I want to find the pressure at which Rb2SnCl6 (Fm-3m) has a density of 3.28 g/cm³, to within 0.02 g/cm³. The runs use r2SCAN in VASP. The calculations can be set up at 0, 0.5, 1, 1.5 and 2 GPa, and at no other settings.

First run: at 0 GPa, the value is 3.19 g/cm³. The value so far is too low. Since pressure raises the density, the next run moves to 1 GPa, which gives 3.37 g/cm³. From the last two runs, a linear estimate gives 0.50 GPa. The closest setting available is 0.5 GPa, and it gives 3.28 g/cm³. The run at 0.5 GPa, with 3.28 g/cm³, meets the target. Three runs were needed.